We seek, among 10 crystals of space group Pmm2, a crystal whose maximum zone-centre phonon frequency without LO shift equals 389.8 cm⁻¹ to within 10.0 cm⁻¹, calculating the maximum zone-centre phonon frequency without LO shift of each candidate in turn with Quantum ESPRESSO 7.5 using PBEsol. The bulk modulus of each candidate is known from earlier calculations and is listed in the following table.

| candidate | bulk modulus (GPa) |
|---|---|
| Al2GaBSb4 | 61.8 |
| CdHgTeSe | 46.2 |
| In6Sb5P | 45.9 |
| Al2In2Sb3As | 50.8 |
| ZnCdTeSe | 51.6 |
| Zn4TeSeS2 | 67.3 |
| MgGa2GeN4 | 164.6 |
| CaMgAsBr | 22.2 |
| AlGaBiP | 58.2 |
| MgMnTeSe | 45.6 |

Earlier results for crystals of space group Pmm2 point to a common trend: where the bulk modulus is higher, the maximum zone-centre phonon frequency without LO shift is mostly higher as well. This relation guided the choice of candidates.

1. Beginning with CaMgAsBr, one obtains a maximum zone-centre phonon frequency without LO shift of 337.2 cm⁻¹.
2. As the result falls short of the target, the search turns to a crystal with a higher bulk modulus, namely MgMnTeSe (45.6 GPa), and obtains 267.3 cm⁻¹.
3. Contrary to the guiding rule, the result for MgMnTeSe lies further from the target, so factors other than the bulk modulus also play a part. Because the last value is too low, Al2GaBSb4 is chosen next for its higher bulk modulus of 61.8 GPa, yielding 495.0 cm⁻¹.
4. Joining the last two results by a straight line suggests a bulk modulus near 54.3 GPa. The nearest remaining candidate is ZnCdTeSe, with 51.6 GPa, for which the result is 187.1 cm⁻¹.
5. The linear estimate points to a bulk modulus of about 58.3 GPa, and among the crystals still available AlGaBiP, at 58.2 GPa, lies closest. It gives 383.2 cm⁻¹.

This value matches the target of 389.8 cm⁻¹ within the tolerance, so this crystal is the one sought.